To find the pressure at which Zr2Ag (I4/mmm) has a lattice parameter c of 12.570 Å, within 0.030 Å, a series of PET-OMAD-S calculations was run in UPET 0.3.1. Runs can be performed at 0, 1.5, 3, 4.5 and 6 GPa, and at no settings in between.

At 0 GPa, the first calculation gives a value of 12.059 Å. The opening run sat at one end of the available settings, and the value it produced was too low. The remaining candidates all lie on one side, so 3 GPa comes next. Its result is 12.235 Å.

Moving on in the same direction, the next run at 6 GPa yields 12.560 Å, as the previous step was not large enough. This is within the tolerance of the target, so the search ends here.